Tuning the volume per atom of Ta3VO10 (Pm) by biaxial strain in the (001) plane

Here we look for the biaxial strain in the (001) plane at which the volume per atom of Ta3VO10 (Pm) equals 14.05 Å³, within 0.05 Å³, based on PET-OMat-S calculations in UPET 0.3.1. Runs are available only at the following settings: 0, +1.2, +2.4 and +3.6 %.

A first run at 0 % yields 13.75 Å³.

Going to +1.2 % is the natural next step, because the value is too low and stretching a crystal usually gives it more volume. The run at +1.2 % gives 13.93 Å³.

A linear estimate based on the last two runs suggests +2.0 %. Since +2.4 % is the nearest setting available, that is where the next run goes. It gives 14.16 Å³.

Between +1.2 % and +2.4 % there is no available setting, and neither of them comes within the tolerance of the target. The target, 14.05 Å³, still lies between their two results. The closer of the pair is +2.4 %, at 14.16 Å³, and a straight-line estimate places the target at about +1.8 %.